## Finding the biaxial strain in the (001) plane at which BaSrTi2O6 (P4mm) reaches a target density

I search for the biaxial strain in the (001) plane that brings the density of BaSrTi2O6 (P4mm) to 5.492 g/cm³ ± 0.020 g/cm³, calculating with PBEsol in VASP. The settings I can compute are limited to -1.5, 0, +1.5 and +3 %.

Starting at 0 %, I get 5.623 g/cm³. My current result is too high, and stretching a crystal usually lowers its density. I therefore chose +3 % and obtained 5.441 g/cm³.

A straight line through the last two runs reaches the target at about +2.2 %. The nearest available setting is +1.5 %, which gives 5.541 g/cm³. I found no setting that works. The target of 5.492 g/cm³ lies between the results for +1.5 % and +3 %, which are neighbours in the list, yet both miss the tolerance. Closest: +1.5 %, with 5.541 g/cm³. Linear interpolation puts the target near +2.2 %.